Aim: find the biaxial strain in the (001) plane at which BPO4 (I-4) has a minimum optical phonon frequency of 218.55 cm⁻¹, within 0.90 cm⁻¹. The runs use PBEsol in VASP 6.6.1. For reference, the available settings are -1.6, -0.8, 0, +0.8 and +1.6 %, and no others.

A first calculation at -0.8 % comes out at 227.26 cm⁻¹.

Too high so far. A second run at -1.6 % is needed to see which way to move. Result: 231.73 cm⁻¹.

Drawing a straight line through the last two points puts the target near +0.76 %. We run the nearest available setting, +0.8 %, and get 218.44 cm⁻¹.

Inside the tolerance, so no further runs are needed. Three runs in all.

Full list of runs, earliest at the top:

```json
[
  {"strain (%)": -0.8, "min. optical phonon at Γ (cm⁻¹)": 227.26},
  {"strain (%)": -1.6, "min. optical phonon at Γ (cm⁻¹)": 231.73},
  {"strain (%)": 0.8, "min. optical phonon at Γ (cm⁻¹)": 218.44}
]
```